This section searches 16 crystals that contain titanium for a maximum zone-centre phonon frequency without LO shift of 1106 cm⁻¹, with a tolerance of 10 cm⁻¹. Each candidate is calculated in turn with rigid-ion Morse using LAMMPS.

The mean atomic mass of each candidate is already known and is listed below.

```
candidate,mean atomic mass (u)
TiSiO4 (R-3m),23
Sc2Ti2O7 (Fd-3m),27
TiNi4SiO8 (F-43m),31
Sc2TiSiO7 (Cm),25
Ca3ZrTi2O9 (P-3m1),30
Sr3ZrTiO7 (I4mm),43
BaTiAl2O6 (P2_1/m),34
ZrTiMn2O6 (R3),34
Mg2TiGeO6 (R3),27
Zr4TiO10 (R-3m),38
Sr3TiSnO7 (I4mm),45
TiSiO4 (I-4m2),23
BaTiO3 (cubic perovskite),47
Ba2SrTi3O9 (Cmmm),43
Ba3TiSn2O9 (P4/mmm),56
BaSrTiSnO6 (F-43m),49
```

For crystals that contain titanium, earlier results indicate that the mean atomic mass and the maximum zone-centre phonon frequency without LO shift mostly move in opposite directions: a higher mean atomic mass tends to accompany a smaller value of maximum zone-centre phonon frequency without LO shift. The choice of candidates follows this.

The first candidate is BaSrTiSnO6, with a maximum zone-centre phonon frequency without LO shift of 833 cm⁻¹. The result lies below the target. The search therefore moves to Sc2Ti2O7, whose mean atomic mass is lower at 27 u, and obtains 897 cm⁻¹. Too low a value calls for a lower mean atomic mass, so TiSiO4 (R-3m) (23 u) follows. It gives 1113 cm⁻¹. With this result the search for a crystal matching 1106 cm⁻¹ is complete.